# Determination of the strain along [0001] under uniaxial stress that yields a prescribed volume per atom in Al2AsP (P3m1)

The strain along [0001] under uniaxial stress at which the volume per atom of Al2AsP (P3m1) reaches 21.310 Å³, within 0.020 Å³, is sought here by calculations with GFN1-xTB in tblite. The settings considered here are restricted to -3, -2, -1 and 0 %.

At -2 %, a value of 21.205 Å³ is obtained. It is known that stretching a crystal usually gives it more volume. With the current value too low, the calculation was therefore repeated at 0 %, which yielded 21.446 Å³. From a straight line through the two most recent results, the target is expected at about -1.1 %. The run is made at -1 %, the nearest available setting, and gives 21.323 Å³. This lies within the tolerance, and the search was concluded after three runs.